# PtGe (Pnma): solving for the strain along [010] under uniaxial stress that yields a given volume per atom

We want to find the strain along [010] under uniaxial stress at which PtGe (Pnma) has a volume per atom of 16.92 Å³, give or take 0.01 Å³. The runs use PBE in VASP. You can choose from -2, -1, 0, +1 and +2 %. Other settings cannot be run.

At −1 %, the first calculation comes out at 16.83 Å³.

Running 0 % next gives 16.88 Å³. This setting was chosen because the value was too low and stretching a crystal usually gives it more volume.

From the last two runs, a linear estimate lands at about +0.8 %. The closest setting we have is +1 %. There the value is 16.92 Å³.

Since the value is within the tolerance, the workflow stops at this point.

Here is the full list of runs described above, from first to last.

```
strain (%),volume per atom (Å³)
-1,16.83
0,16.88
1,16.92
```